A target effective electron mass in crystals of space group R-3c

Out of 8 crystals of space group R-3c, we want the one with an effective electron mass of 0.471 mₑ, give or take 0.030 mₑ. Each candidate gets its own PBEsol run in GPAW 26.7.0. Each candidate has a known band gap from earlier calculations. They are listed below.

\begin{tabular}{lr}
\hline
candidate & band gap (eV) \\
\hline
LiBiO3 & 0.578 \\
AlBO3 & 5.789 \\
YAlS3 & 1.325 \\
Sr3As2 & 0.817 \\
LuBO3 & 4.978 \\
CaCS3 & 1.305 \\
CdGeO3 & 1.078 \\
SeO3 & 0.755 \\
\hline
\end{tabular}

Earlier results for crystals of space group R-3c show a pattern. Those with a larger band gap mostly have a larger effective electron mass. We use that to pick the next candidate.

First candidate: CdGeO3. Result: 0.178 mₑ. Below target. Next is LuBO3, whose band gap is larger, at 4.978 eV. We get 0.467 mₑ. That is close enough to 0.471 mₑ. We are done after two runs.